We vary the share of P replaced by Sb for Na3P (I4/mmm). The goal is a lattice parameter c of 7.1000 Å, within 0.0300 Å. The calculations use PBEsol in VASP. The calculations can be done only at 0, 33.3, 66.7 and 100 %.

At 66.7 %, the first run gives 7.2662 Å.

We are above the target. With one run, the trend is unknown. The next run is at 33.3 % and gives 7.0811 Å. This result matches 7.1000 Å within the tolerance. So the search is complete.